For AlRu (CsCl type), we look for the biaxial strain in the (001) plane that brings the volume per atom to 13.44 Å³, allowing a deviation of 0.04 Å³, and we do so by running MACE-MPA-0 calculations in MACE 0.3.16. Here the choice is limited: a run can be performed at -2, -1, 0, +1 and +2 %, and at no other setting.

The search opens with a run at 0 %, which gives 13.63 Å³.

We know that stretching a crystal usually gives it more volume. With the current value too high, this points us toward -2 %, and the run there gives 13.28 Å³.

Fitting a straight line to the last two points, we expect the target at about -1.1 %, so the next run is at -1 %, the nearest available setting. It yields 13.44 Å³.

The result therefore lies close enough to the target of 13.44 Å³, and we stop after three runs.